For Co4Si3Ge (R3), the biaxial strain in the (0001) plane was sought at which the calculated strain normal to the plane equals 0.818 % within 0.100 %. All runs used r2SCAN in VASP 6.6.1. Only the settings -1.5, -0.75, +0.75 and +1.5 % were accessible in the calculations.

Starting at -1.5 %, the calculation yields 1.216 %. Because a crystal that is stretched in a plane usually gets thinner across it, a result that is too high points to +0.75 % as the next setting. That run gives -0.549 %.

A linear estimate from the last two points puts the target near -0.99 %, so the next run is at -0.75 %, the closest available setting. It yields 0.593 %. No available setting meets the target. Between the neighbouring settings -1.5 % and -0.75 % the results bracket 0.818 %, but both lie outside the tolerance. Linear interpolation gives about -1.02 % for the target, and the closest result is that of -0.75 %, at 0.593 %.